Search among crystals of space group I-4m2 that contain phosphorus for a target transverse speed of sound

Of 9 crystals of space group I-4m2 that contain phosphorus, which reaches a transverse speed of sound of 3.13 km/s, within 0.04 km/s? Calculations with MACE-MPA-0 in MACE 0.3.16 answer this, one candidate at a time.

Earlier calculations provide the mean nearest-neighbour distance listed below for each candidate.

| candidate | mean nearest-neighbour distance (Å) |
|---|---|
| GaIn2Bi2P | 2.6988 |
| Al3Ga4As6P | 2.4594 |
| GaIn2Sb2P | 2.6516 |
| Ga5As4P | 2.4579 |
| In5As2P3 | 2.6096 |
| Al5As4P | 2.4495 |
| Ga2InAs2P | 2.4849 |
| In5As4P | 2.6555 |
| GaIn2As2P | 2.5537 |

Earlier results for crystals of space group I-4m2 that contain phosphorus show that a larger mean nearest-neighbour distance mostly goes with a lower transverse speed of sound. This guides the choice of candidates. The search starts with In5As4P, which gives 2.07 km/s. The result lies below the target, so Al5As4P is tried next, as its mean nearest-neighbour distance is smaller (2.4495 Å). It gives 3.30 km/s. Following a linear estimate, the target should lie at a mean nearest-neighbour distance of about 2.4780 Å. No remaining crystal is closer to this than Ga2InAs2P, at 2.4849 Å. Its result is 2.50 km/s. The value falls short of the target, so the next candidate has a smaller mean nearest-neighbour distance. Ga5As4P, at 2.4579 Å, gives 2.73 km/s. No crystal met the search. The wanted mean nearest-neighbour distance, inferred from the results and the rule guiding the search, lies between 2.4495 Å and 2.4579 Å. No remaining candidate has a value in that range. The result nearest to it was Al5As4P's, 3.30 km/s.